Tuning the volume per atom of LaTa3Pb3O12 (R3m) by strain along [0001] under uniaxial stress

Target: a volume per atom of 13.116 Å³ for LaTa3Pb3O12 (R3m), within 0.010 Å³. Calculations with PBEsol in GPAW 26.7.0 search over strain along [0001] under uniaxial stress. Only the settings -1, 0, +1 and +2 % are available for runs.

A first calculation at +1 % yields 13.208 Å³. The value so far is too high. Since stretching a crystal usually gives it more volume, the next run uses 0 %, which gives 13.144 Å³.

Not far enough yet. Continuing to −1 % gives 13.082 Å³. The target of 13.116 Å³ lies between the results for −1 % and 0 %, the two neighbouring settings, and is matched by neither within tolerance, so no setting is found. 0 % is closest, with 13.144 Å³. A linear estimate between them gives about −0.5 %.

Run log, in the order the calculations were made:

| strain (%) | volume per atom (Å³) |
|---|---|
| 1 | 13.208 |
| 0 | 13.144 |
| −1 | 13.082 |